**Target minimum direct gap for C (diamond): search over shear strain between [110] and [001]**

Using Elk with WC, we vary the shear strain between [110] and [001] for C (diamond) until its minimum direct gap comes to 5.09 eV, within 0.04 eV. Before these calculations, all structures were relaxed with a different method, PBEsol. The setting can take the values 0, +1.5, +3 and +4.5 %, and runs at intermediate settings are not possible.

At 0 %, the first result is 5.61 eV.

Run one was made at the edge of the available settings. Its value was too high, which leaves settings on one side only. Setting +3 % comes next and gives 5.11 eV. That meets the target of 5.09 eV within the tolerance. The search ends after two runs.